**A screen of crystals that contain aluminium for a chosen band gap**

Using PBE+D2 in Quantum ESPRESSO, the band gap was computed candidate by candidate to find, among 12 crystals that contain aluminium, one at 0.58 eV within 0.05 eV. All calculations used structures previously relaxed with PBE. The previously known mean atomic mass of the candidates is tabulated below.

| candidate | structure | mean atomic mass (u) |
|---|---|---|
| AlCoNi | P3m1 | 48 |
| TiAlCo2 | P4/mmm | 48 |
| Al3SbAsP | P3m1 | 51 |
| Al5GaIn2As6N2 | Cm | 57 |
| Al4Sb3As | Amm2 | 69 |
| Al2Ga | I4/mmm | 41 |
| GaAlN2 | R-3m | 31 |
| AlGaIn2Sb4 | R3m | 102 |
| Sc5Al3N8 | Pm | 26 |
| Zn3AlInO6 | R3m | 39 |
| AlFeF5 | Immm | 25 |
| Al4AsP3 | Amm2 | 34 |

Among crystals that contain aluminium, a higher mean atomic mass had mostly gone with a smaller band gap in earlier results, and this was used to select the next candidate. The first candidate was Al4Sb3As, with a calculated band gap of 0.42 eV. To raise the result, we selected Al5GaIn2As6N2, whose mean atomic mass of 57 u was lower, and obtained 0.00 eV. Contrary to the guiding tendency, the result for Al5GaIn2As6N2 moved away from the target. Factors other than the mean atomic mass evidently played a role, and the search continued. To raise the result, we selected Zn3AlInO6, whose mean atomic mass of 39 u was lower, and obtained 1.31 eV. Since the value exceeded the target, the next candidate was chosen with a higher mean atomic mass. The calculation for Al3SbAsP (51 u) yielded 0.56 eV. This crystal was therefore identified as the one sought, and the search ended after four runs.